**Screening of crystals of space group I222 for a target lattice parameter a**

Which of 13 crystals of space group I222 has a lattice parameter a of 6.11 Å within 0.02 Å? Candidates are calculated one after the other with PBE in GPAW 26.7.0.

The table below gives the mean atomic mass for each candidate.

\begin{tabular}{lr}
\hline
candidate & mean atomic mass (u) \\
\hline
Na4TaSbAs4 & 69 \\
GaInTe2 & 110 \\
GaInSe2 & 86 \\
Cs4MnCoS4 & 77 \\
BaAg2SnSe4 & 98 \\
GaTlSe2 & 108 \\
Na4NbSbAs4 & 61 \\
GaInS2 & 62 \\
Na4VSbAs4 & 56 \\
BaAg2SnS4 & 75 \\
K4MnZnTe4 & 79 \\
BaHg2SnSe4 & 122 \\
ZrHf4GeO12 & 59 \\
\hline
\end{tabular}

In earlier results for crystals of space group I222, mean atomic mass and lattice parameter a mostly increase together. Candidates are chosen accordingly.

First run: BaHg2SnSe4, with a lattice parameter a of 6.99 Å.

Since the value is above the target, ZrHf4GeO12 is chosen next for its lower mean atomic mass of 59 u. It yields 6.11 Å.

This meets the target of 6.11 Å, so the search ends with this crystal after two runs.